## The band gap of CuScO2 (R-3m) versus the share of Sc replaced by In, and where it meets the target

Which share of Sc replaced by In brings the band gap of CuScO2 (R-3m) to 0.34 eV, give or take 0.09 eV? The calculations below, done with PBEsol in GPAW, settle it. The available runs are at 0, 33.3, 66.7 and 100 %, and computing at any other setting was not possible.

The first run, at 33.3 %, gives 1.79 eV. Since the value is too high and a single point gives no direction, I tried 66.7 % next, which gives 1.10 eV. That moved the right way but not far enough, so the next run is at 100 %, further on. It gives 0.39 eV. That matches 0.34 eV within tolerance, so the search is done.